## Search for the biaxial strain in the (110) plane that gives Ti5C2N3 (I4/mmm) a target in-plane stress

The question is at which biaxial strain in the (110) plane the in-plane stress of Ti5C2N3 (I4/mmm) reaches 6.8 GPa, within 0.7 GPa. Calculations with PBEsol in VASP answer it. The set of accessible settings is limited to -1, -0.5, +0.5 and +1 %.

Run 1: -0.5 %. Result: -3.5 GPa. The last result was too low. It follows from physics that more stretching needs more tensile stress. The search accordingly proceeds to +0.5 %. The run gives 3.3 GPa. The last two results define a straight line. It meets the target near +1.01 %. The next run is at +1 %, the nearest available setting, and gives 6.4 GPa. The condition is fulfilled. No further runs are needed.

Every run described above appears in the next table. The order matches the order of the calculations.

\begin{tabular}{lr}
\hline
strain (\%) & in-plane stress (GPa) \\
\hline
-0.5 & -3.5 \\
0.5 & 3.3 \\
1 & 6.4 \\
\hline
\end{tabular}